## On the biaxial strain in its plane needed for a given film height in ZrSnSe4 (single layer)

The question here is the biaxial strain in its plane at which ZrSnSe4 (single layer) attains a film height of 3.17 Å, within 0.01 Å, and it is answered by calculations with PBEsol in VASP. Runs could be performed at -1, 0, +1 and +2 % and at no other settings.

At 0 %, the first run yields 3.20 Å. Since the value is too high and a single run gives no direction, a second one follows at -1 %, yielding 3.24 Å. Drawing a straight line through the last two results puts the target near +0.8 %, so the next run is at +1 %, the closest setting available. It gives 3.17 Å. That result is within the tolerance, and no further runs were needed.